Calculations at the PBE+D3 level in CP2K 2026.2 were used to locate the biaxial strain in the (111) plane at which CaF2 (fluorite) attains a volume per atom of 13.796 Å³, to within 0.020 Å³. Runs can be carried out only at -1, 0, +1 and +2 %, with no intermediate settings.

The search starts at 0 % with a result of 13.927 Å³. With the current value too high, the choice of the next setting follows from the fact that stretching a crystal usually gives it more volume. Accordingly, −1 % is calculated next and yields 13.785 Å³. Since this is within the tolerance, the search is complete after two runs.